A crystal with a minimum direct gap of 1.27 eV (tolerance 0.10 eV) is sought among 10 crystals that contain tin. Each candidate is calculated in turn, using LDA in GPAW 26.7.0. Relaxation of the structures had been done with rev-vdW-DF2 in advance.

The candidates are listed with their known mean atomic masses:

| candidate | structure | mean atomic mass (u) |
|---|---|---|
| PtSnSe2S2 | P2/m | 89.31 |
| ZnSn2F6 | Immm | 46.31 |
| SnO | Cmce | 67.35 |
| SiSnP2 | R3m | 52.19 |
| CdSnO2 | Cmc2_1 | 65.78 |
| GeSnO2 | Pnma | 55.83 |
| GeSnSe2 | Pmn2_1 | 87.32 |
| Zn2Ge3Sn3O8 | P4mm | 52.05 |
| PtSnS4 | P-3m1 | 73.67 |
| SnF2 | P2_12_12_1 | 52.24 |

Previous results show that, for crystals that contain tin, the mean atomic masses and minimum direct gaps mostly move in opposite directions: a higher mean atomic mass goes with a smaller minimum direct gap. The choice was made accordingly.

1. For SnF2, taken first, the minimum direct gap is found to be 3.69 eV.
2. Above target, hence a candidate with a higher mean atomic mass: GeSnSe2 (mean atomic mass 87.32 u) gives 0.75 eV.
3. Since the result is too low, PtSnS4 follows, its mean atomic mass being lower at 73.67 u. It gives 1.23 eV.

This result meets the target of 1.27 eV, so the crystal sought has been found, after three runs.